Using PET-OMat-S in UPET 0.3.1, we look for the biaxial strain in the (110) plane at which GaInAsP (P-4m2) has a maximum zone-centre phonon frequency without LO shift of 338 cm⁻¹, give or take 1 cm⁻¹. We can only run the calculation at -3.6, -2.4, -1.2 and 0 %.

Our first run is at -2.4 % and gives 335 cm⁻¹. This is below the target, and one point is not enough to show which way to move. A second run at 0 % gives 328 cm⁻¹. From a straight line through the two latest points, the target should lie near -3.4 %. At -3.6 %, the nearest available setting, we get 338 cm⁻¹. With that, the result is within the tolerance and the search is done.